The task is to find which of 13 crystals of space group P-6m2 has a net spin moment per atom of 0.09 μB, within 0.01 μB. The net spin moment per atom is calculated one candidate at a time with PBE in CP2K. The structures were not relaxed with the same method. That step had been done with PBE+D3(BJ) beforehand. Here is the density of states near the Fermi level of each candidate, taken from earlier calculations:

| candidate | DOS within 0.2 eV of the Fermi level (states/eV per atom) |
|---|---|
| VTeSe | 0.541 |
| ReSnTe2S2 | 0.556 |
| RuWO4 | 0.609 |
| TiTeS | 0.739 |
| TaVSe4 | 0.527 |
| NbVS4 | 0.931 |
| VMoSe4 | 0.210 |
| VWTe2S2 | 0.347 |
| NbFeS4 | 0.920 |
| TiWTe2S2 | 0.567 |
| NbReS4 | 0.706 |
| VMoTe2S2 | 0.615 |
| ReTeSe | 0.831 |

The choice is guided by earlier results for crystals of space group P-6m2: in those, a higher density of states near the Fermi level mostly came with a smaller net spin moment per atom.

The search begins with TiTeS. Its net spin moment per atom is 0.03 μB.

The value is too low. Going to a lower density of states near the Fermi level leads to RuWO4 at 0.609 states/eV per atom, which gives 0.13 μB.

A straight line through the last two results puts the target at a density of states near the Fermi level of about 0.661 states/eV per atom. Of the crystals left, NbReS4 comes nearest (0.706 states/eV per atom), and it gives 0.03 μB.

A linear estimate from the last two runs gives a density of states near the Fermi level of roughly 0.648 states/eV per atom. The nearest crystal still available is VMoTe2S2 (0.615 states/eV per atom), with a result of 0.08 μB.

This crystal is the answer, since its result is within the tolerance of the target.